At what biaxial strain in its plane does the electron affinity of WS2 (single layer) reach 4.3 eV, within 0.1 eV? Calculations with PBE in CP2K 2026.2 are used to answer this. Calculations are available only at -1.5, 0, +1.5 and +3 %.

The search begins at +1.5 %, with a result of 4.0 eV. This is too low, and one run does not show in which direction to go, so a second run is made at −1.5 %. It gives 3.5 eV.

The last two runs, joined by a straight line, point to about +3.3 %. At +3 %, the nearest available setting, the result is 4.3 eV. The target value 4.3 eV is reached within the tolerance, which ends the search.